### Search over biaxial strain in its plane for a target minimum direct gap of BN (single layer)

Runs with rev-vdW-DF2 in VASP 6.6.1 were carried out on BN (single layer) to find the biaxial strain in its plane that gives a minimum direct gap of 4.456 eV, within 0.010 eV. Only the settings 0, +1, +2 and +3 % are available for the runs.

A first run was made at 0 %, giving 4.691 eV. Since the first run, at an extreme setting, gave a value that was too high, the settings on one side only are left. The next run is made with +1 %, giving 4.614 eV.

A linear estimate from the last two runs places the target near +3.1 %. The closest available setting is +3 %, where 4.462 eV was obtained. The tolerance is met, so the search is ended here.